## Finding a crystal with a chosen transverse speed of sound among crystals of space group C2/m

The task is to find, among 8 crystals of space group C2/m, a crystal with a transverse speed of sound of 4.674 km/s give or take 0.080 km/s. We work through the candidates one by one, using MACE-MPA-0 in MACE 0.3.16. The following table gives the known mean atomic mass for every candidate.

| candidate | mean atomic mass (u) |
|---|---|
| Cs8TeSeS2 | 111.16 |
| Hf5NbN6 | 89.12 |
| Sr2NbRuO6 | 46.52 |
| Mg4ZnO5 | 24.26 |
| Ti2NbN3 | 38.44 |
| Ni5Pd | 66.65 |
| Ba2LaNbO6 | 60.25 |
| ZrTi2MoSi4 | 49.41 |

Among crystals of space group C2/m, a higher mean atomic mass usually goes with a lower transverse speed of sound, according to earlier results. This helps us decide which candidate to try next.

Our first calculation is for Sr2NbRuO6, with a result of 2.811 km/s. We are too low, which points to a crystal with a lower mean atomic mass. With 24.26 u, Mg4ZnO5 fits, and it gives 4.913 km/s. The value lies above the target, so we turn to Ti2NbN3, whose mean atomic mass of 38.44 u is higher. It comes out at 4.631 km/s. With that, this crystal meets the target of 4.674 km/s, and no further candidates need checking.